Locating the strain along [0001] under uniaxial stress at which ReB2 (P6_3/mmc) attains a given uniaxial stress

For ReB2 (P6_3/mmc), the question is which strain along [0001] under uniaxial stress brings the uniaxial stress to 7.79 GPa, within 0.80 GPa. This is answered by calculations with PET-OMAD-S in UPET. Runs are limited to -1, -0.5, +0.5 and +1 %, and no intermediate settings are available.

We begin at -0.5 %, which gives -4.08 GPa. So far the value is too low. It is known that more stretching needs more tensile stress. The search therefore moves to +1 %, which gives 8.13 GPa. The target value is thus reached within the tolerance, and the search ends at this point. From an interpolation between the runs, exactly 7.79 GPa would lie near +0.958 %.